We look for the biaxial strain in the (110) plane that brings the band gap of MgC2 (rutile) to 2.375 eV, with a tolerance of 0.010 eV. The calculations use PBEsol as implemented in the unnamed code. We can run calculations at -0.8, 0, +0.8 and +1.6 %, and at no other settings.

The first run, at -0.8 %, gives 2.278 eV. With the first run already at an end of the range and its value too low, there was just one direction left to go. Moving that way to +0.8 % gave 2.395 eV.

Since the results at -0.8 % and +0.8 % bracket the target, the next run is at 0 %, in between. It yields 2.345 eV. The target of 2.375 eV falls in the gap between two neighbouring settings, 0 % and +0.8 %. Since neither result is within the tolerance, there is no setting to report. The best available is +0.8 %, which gives 2.395 eV, and a linear estimate between the two places the target at about +0.48 %.

The runs discussed so far are gathered below, listed in the sequence in which they were done.

<table>
<tr><th>strain (%)</th><th>band gap (eV)</th></tr>
<tr><td>-0.8</td><td>2.278</td></tr>
<tr><td>0.8</td><td>2.395</td></tr>
<tr><td>0</td><td>2.345</td></tr>
</table>